Which value of the biaxial strain in the (001) plane gives HfO2 (P4_2/nmc) the required density

We want the biaxial strain in the (001) plane that brings the density of HfO2 (P4_2/nmc) to 10.379 g/cm³, with a tolerance of 0.020 g/cm³. To find it, we run calculations with PBE in SIESTA 5.4.2 at several settings. Keep in mind that results can be obtained for -0.75, 0, +0.75 and +1.5 % only, so those are the settings we can check.

We start at +0.75 %. The result is 10.132 g/cm³. The value so far is too low. Since stretching a crystal usually lowers its density, the next setting should be -0.75 %. It gives 10.376 g/cm³. The result falls within the tolerance, so the search is finished after two runs.